We seek the strain along the line at right angles to a shortest lattice vector under uniaxial stress that brings the electron affinity of InSe (single layer) to 4.494 eV. The tolerance is 0.008 eV. Calculations use PBE in VASP 6.6.1. Calculations are available only at -1.2, 0, +1.2 and +2.4 %.

The search begins at 0 %, with a result of 4.545 eV.

The result is too high. To find the direction, we run at +1.2 % and obtain 4.600 eV.

A straight line through the last two runs reaches the target at about -1.1 %. The nearest available setting is -1.2 %. It gives 4.498 eV.

The target is reached within the tolerance. In total, three runs were made.